The hunt for a set ionisation energy among films that contain bismuth

Calculations with LDA in GPAW are made one candidate at a time, to find which of 8 films that contain bismuth has an ionisation energy of 5.05 eV, within 0.02 eV. The structures themselves come from an earlier relaxation with PBE.

The table below lists the band gap of each candidate, taken from earlier calculations.

```json
[
  {"candidate": "BiSeCl(010)", "crystal structure": "Pnma", "film": "8.3 Å", "band gap (eV)": 1.94},
  {"candidate": "Ga4BiSbP2(11-20)", "crystal structure": "–", "film": "8 Å, Bi at the surface", "band gap (eV)": 0.93},
  {"candidate": "In2BiSb(11-20)", "crystal structure": "–", "film": "7 Å, Bi at the surface", "band gap (eV)": 0.18},
  {"candidate": "Bi2SeO2(101)", "crystal structure": "I4/mmm", "film": "7.5 Å", "band gap (eV)": 1.58},
  {"candidate": "In6BiSb3P2(11-20)", "crystal structure": "–", "film": "7 Å, P at the surface", "band gap (eV)": 0.37},
  {"candidate": "Ga3BiAs2(100)", "crystal structure": "I-4m2", "film": "4.2 Å", "band gap (eV)": 0.51},
  {"candidate": "In6BiSb3As2(11-20)", "crystal structure": "–", "film": "7 Å, As at the surface", "band gap (eV)": 0.33},
  {"candidate": "AlGaBiAs(11-20)", "crystal structure": "R3m", "film": "10.8 Å", "band gap (eV)": 0.20}
]
```

A useful pattern holds for films that contain bismuth in earlier results: a larger band gap mostly comes with a higher ionisation energy.

The search starts with BiSeCl(010), which gives 6.14 eV.

Above the target, then. Next in line is In6BiSb3P2(11-20), chosen for its smaller band gap of 0.37 eV, and it gives 5.03 eV.

This is the crystal the search was looking for, found after two runs.